A crystal with the wanted band gap among crystals that contain phosphorus

Among 15 crystals that contain phosphorus, I look for one with a band gap of 1.92 eV, within 0.04 eV, calculating one candidate at a time with G0W0@PBE in VASP 6.6.1. For the structures, I rely on relaxations done with PBEsol before the present calculations. Each candidate's mean atomic mass, already known beforehand, is in the table below.

```
candidate  structure  mean atomic mass (u)
Al2GaSbP2       Imm2                    51
AlGaAsP       Pmc2_1                    51
GaBPN           P3m1                    31
Al4Sb3P        P-43m                    63
B2AsP          P-4m2                    32
AlGa3P4         Amm2                    45
Li3P           Fm-3m                    13
AlIn3P4         P3m1                    62
Al2GaInP4         Pm                    45
In2AsP            Cm                    84
Ga4AsP3        P-4m2                    56
Al4As3P         Amm2                    45
Ga3AsP2       Cmc2_1                    58
AlGa3AsP3       P3m1                    50
GaIn2P3         P3m1                    65
```

The choice follows a trend from earlier results for crystals that contain phosphorus: a higher mean atomic mass mostly comes with a smaller band gap.

I start with AlGaAsP, which gives 2.00 eV.

The value is too high. Next is Ga4AsP3, with a higher mean atomic mass of 56 u, and it gives 1.89 eV.

It falls within the tolerance, so this crystal is the one, found after two runs.